This search looks among 8 crystals of the WC type that contain silver for one whose lattice parameter c equals 4.429 Å, within 0.010 Å. Candidates are calculated one after the other with MACE-MPA-0 in MACE.

The search is guided by the mean atomic mass, which is known for each candidate and listed here.

```
candidate  mean atomic mass (u)
AgSn                     113.29
AlAg                      67.43
InAg                     111.34
AgPt                     151.48
CoAg                      83.40
AgAu                     152.42
AgRu                     104.47
AgMo                     101.91
```

The choice of candidates is guided by earlier results for crystals of the WC type that contain silver: there, a higher mean atomic mass mostly comes with a larger lattice parameter c.

The first calculation is for AgRu. Its lattice parameter c comes out as 4.817 Å.

To bring the value down, the next candidate should have a lower mean atomic mass. The choice is AlAg, at 67.43 u, which gives 4.432 Å.

This crystal is the one that was looked for, so the search ends here.